# Share of Sn replaced by Pb required for a specified density in TiPtSn (half-Heusler)

At which share of Sn replaced by Pb does the density of TiPtSn (half-Heusler) come to 11.7 g/cm³, within 0.1 g/cm³? Calculations with MACE-MPA-0 in MACE answer this. Only the settings 0, 25, 50, 75 and 100 % can be run.

A first calculation at 25 % returns 10.4 g/cm³. Since the result falls short of the target and a single point gives no direction, a probe at 75 % follows. It returns 11.3 g/cm³. The last two runs, joined by a straight line, give an estimate of about 97 %. The next run is at 100 %, the nearest setting available, and gives 11.7 g/cm³. The result meets the target of 11.7 g/cm³ within tolerance. The search ends after three runs.